Which pressure gives CoSn (P6/mmm) a basal-plane Drude plasma energy of 1.865 eV, within 0.010 eV? Calculations with PBEsol in the unnamed plane-wave code will tell us. Before guessing, remember that the setting can only be 0, 5, 10 and 20 GPa, because those are the runs we are able to do.

Our first run is at 0 GPa, and it returns 1.839 eV. Because the first run used an extreme setting and undershot, every remaining candidate lies on the same side. Next up is 5 GPa, and it comes out at 1.913 eV. So the search ends without a hit. 0 GPa and 5 GPa are neighbours, and 1.865 eV falls between their results, but neither is within the tolerance. The closer one is 0 GPa, at 1.839 eV. A straight line between the two reaches 1.865 eV at about 1.8 GPa.